Selection from crystals of three elements on the basis of mean nearest-neighbour distance

A crystal with a mean nearest-neighbour distance of 2.379 Å, within 0.040 Å, was searched for among 9 crystals of three elements. To this end, the mean nearest-neighbour distance was computed with CP2K, using PBE, for one candidate at a time. The following table gives the known mean atomic mass for each candidate.

| candidate | structure | mean atomic mass (u) |
|---|---|---|
| Al2InN3 | P3m1 | 35 |
| Pb2TeS | P4/mmm | 144 |
| ScAlO3 | Pnma | 24 |
| CdPb3Se4 | R-3m | 131 |
| Si5Ge2C5 | Pmm2 | 29 |
| HgAl2Se4 | I-4 | 81 |
| Ti5SiN8 | R-3m | 27 |
| VW4C5 | P-6m2 | 85 |
| NiRuSi4 | R-3m | 45 |

Candidates were selected with the help of earlier results for crystals of three elements, which show that a higher mean atomic mass mostly coincides with a larger mean nearest-neighbour distance.

The search was started with Ti5SiN8, giving 1.957 Å. A crystal with a higher mean atomic mass was required, since the result was too low. For HgAl2Se4, with 81 u, the calculation yielded 2.472 Å. This result is too high, so a crystal with a lower mean atomic mass was chosen next: NiRuSi4, whose mean atomic mass is 45 u. It gave 2.377 Å. Since this result lies within the tolerance, the search was concluded with this crystal.